Runs with PBEsol in VASP 6.6.1 are to find the pressure at which the volume per atom of ZnS (R3m) is 18.316 Å³, within 0.100 Å³. Only 0, 3, 6 and 12 GPa are available as settings.

Start at 3 GPa, giving 18.574 Å³. So far the value is too high. It is known that pressure lowers the volume per atom, so the next run uses 6 GPa and gives 18.014 Å³. No setting meets the target. The target of 18.316 Å³ lies between the results for 3 GPa and 6 GPa, but neither is within tolerance. Closest is 3 GPa, with 18.574 Å³. A straight line between the two results reaches the target at about 4.4 GPa.